## The volume per atom of crystals that contain tantalum and the choice of one crystal to match a target

Using PET-OMat-S in UPET, we calculated the volume per atom of one candidate at a time, looking among 13 crystals that contain tantalum for a value of 18.786 Å³ within 0.300 Å³.

The mean atomic mass of each candidate was already known and was listed in the table below.

| candidate | mean atomic mass (u) |
|---|---|
| ZrTa2N3 (C2/m) | 82.52 |
| Ta2Ir (I4/mcm) | 184.71 |
| TaFeO4 (C2/m) | 50.13 |
| TaNb4P5 (R-3m) | 70.74 |
| TaVCN (P4/mmm) | 64.48 |
| TaZn2 (Cmmm) | 103.90 |
| HfTa3NbC5 (Imm2) | 87.43 |
| Ti2TaNbCo8 (R3m) | 70.09 |
| TaV2C2 (P6_3/mmc) | 61.37 |
| Ta5As4 (I4/m) | 133.83 |
| TaNb4C5 (C2/m) | 61.26 |
| TaAs (NiAs type) | 127.94 |
| Ti2TaWN2 (P4mm) | 81.42 |

For crystals that contain tantalum, earlier results indicated that a higher mean atomic mass mostly went with a larger volume per atom. We used this to choose among the candidates. We began with TaV2C2 and obtained 11.665 Å³. Since the value was below the target, the search moved to a higher mean atomic mass with Ta5As4, at 133.83 u, which gave 18.748 Å³. The result was within the tolerance of the target, which identified this crystal as the one sought.